# Finding a target formation energy among crystals that contain molybdenum

Out of 10 crystals that contain molybdenum, we want one whose formation energy comes to −0.4755 eV/atom, with a tolerance of 0.0200 eV/atom. The formation energy is computed with PBE+D3(BJ) in VASP, one candidate after another. The table below lists the mean nearest-neighbour distance of each candidate, taken from earlier calculations.

\begin{tabular}{lrr}
\hline
candidate & structure & mean nearest-neighbour distance (Å) \\
\hline
TaMoAs2Cl2 & Cm & 2.476 \\
MoS2 & P6\_3/mmc & 2.399 \\
HfMoSe4 & P-3m1 & 2.603 \\
WMo3Te8 & Pm & 2.734 \\
W3MoSe2S6 & P3m1 & 2.428 \\
NbMo2Se3S3 & P3m1 & 2.464 \\
WMoSe4 & P-6m2 & 2.532 \\
TaMoTe2Se2 & P3m1 & 2.629 \\
TiMoSe4 & P-3m1 & 2.540 \\
VW2MoSe8 & P-6m2 & 2.520 \\
\hline
\end{tabular}

The choice is guided by what earlier results show for crystals that contain molybdenum: where the mean nearest-neighbour distance is larger, the formation energy is mostly higher as well.

For TiMoSe4, the first crystal we try, the result is −0.8199 eV/atom.

The value is below the target, so we go to a larger mean nearest-neighbour distance. TaMoTe2Se2, with 2.629 Å, gives −0.4872 eV/atom.

This crystal meets the target of −0.4755 eV/atom within the tolerance, so we stop after two runs.